## Mean nearest-neighbour distance of LaRu2P2 (I4/mmm) as a function of biaxial strain in the (110) plane

The question is at which biaxial strain in the (110) plane the mean nearest-neighbour distance of LaRu2P2 (I4/mmm) comes to 2.4939 Å to within 0.0020 Å. It is answered by calculations with r2SCAN in VASP. The available settings are limited to -2.4, -1.2, 0, +1.2 and +2.4 %, and each run uses one of these.

Starting at +1.2 %, the calculation yields 2.5114 Å.

At this stage the result is too high, and stretching a crystal usually moves its atoms apart. Setting -1.2 % is therefore run next. It gives 2.4926 Å.

That lies within the tolerance, and no further runs are needed.